Finding the right biaxial strain in the (110) plane for a target volume per atom of Sr2ZrTiO6 (I4/m)

At what biaxial strain in the (110) plane is the volume per atom of Sr2ZrTiO6 (I4/m) equal to 13.484 Å³, within 0.050 Å³? We settle this with rigid-ion Morse calculations in LAMMPS. In this set of calculations, runs are possible at -3, -1.5, 0, +1.5 and +3 % and nowhere in between.

The first run, at -1.5 %, gives 12.868 Å³.

The current value is too low. From physics, stretching a crystal usually gives it more volume, so the search moves on to +1.5 %. The result is 13.344 Å³.

From a linear estimate, the target should lie near +2.4 %. The closest setting available is +3 %, giving 13.605 Å³.

There is no setting that meets the target. It lies between the results for +1.5 % and +3 %, and neither is close enough. We keep +3 % as the closest, with 13.605 Å³, and note that a linear interpolation gives about +2.3 % for 13.484 Å³.